This section finds, by AM05 calculations in VASP, the biaxial strain in the (001) plane at which the band gap of Ga2O3 (C2/m) comes within 0.02 eV of 2.09 eV. Lattice parameters and atomic positions come from an earlier relaxation with r2SCAN. Calculations are available only at -2, -1, 0, +1 and +2 %.

An initial calculation at 0 % gives 2.36 eV. Too high, and with a single point the direction is undetermined. A second run at +2 % yields 2.08 eV. This meets the target within the tolerance. No further runs were made. An interpolated estimate of the setting for exactly 2.09 eV is +1.93 %.